This section finds the biaxial strain in the (001) plane at which the mean nearest-neighbour distance of NiSi (Pnma) comes to 2.2995 Å, within 0.0020 Å, using calculations with PET-OMat-S in UPET 0.3.1. Calculations are available only at 0, +1, +2 and +3 %.

A first run at +3 % yields 2.3104 Å. The value found up to this point is too high. Stretching a crystal usually moves its atoms apart, so the search moves to +1 %, where the result is 2.2949 Å. The last two runs, joined by a straight line, point to about +1.6 %. The nearest setting on offer is +2 %. It gives 2.3029 Å. Neither +1 % nor +2 % gives a result within the tolerance, even though they are neighbours and the target of 2.2995 Å lies between their results. The closer one is +2 %, at 2.3029 Å. A straight-line estimate puts the target at about +1.6 %.